## Dependence of the lattice parameter c of Ta2VN3 (P-6) on the share of Ta replaced by Hf

Calculations with PET-MAD-S 1.6, performed in UPET, are used to find the share of Ta replaced by Hf at which Ta2VN3 (P-6) has a lattice parameter c of 2.841 Å, allowing a deviation of 0.001 Å. Calculations are available only at the settings 0, 8.33, 16.67 and 25 %.

The initial run is made at 8.33 % and gives 2.850 Å.
The first result exceeds the target. To learn which way the value changes, a second run is made at 16.67 %, and it yields 2.858 Å.
The last step went in the wrong direction, so the next run is made on the other side, at 0 %. It gives 2.841 Å.
The result falls within the tolerance, which ends the search after three runs.